A density of states near the Fermi level of 1.322 states/eV per atom, within 0.020 states/eV per atom, is targeted for ZrTaCu (I4mm) by varying the thickness of a film with (100) faces. All runs were made in VASP 6.6.1 with PBEsol. It should be kept in mind that calculations are possible at 4.3, 5.8, 7.2 and 8.6 Å and at no other settings.

A first calculation was made at 7.2 Å, giving 1.068 states/eV per atom.

As the result is too low and the direction is not yet clear from one point, 8.6 Å was tried as well. This gives 1.010 states/eV per atom.

The last step went the wrong way, so 5.8 Å, on the other side, is tried next. It gives 1.141 states/eV per atom.

The change was in the right direction but too small, so the next run was made further on, at 4.3 Å. This gives 1.328 states/eV per atom.

With this, the tolerance is satisfied and the search was stopped.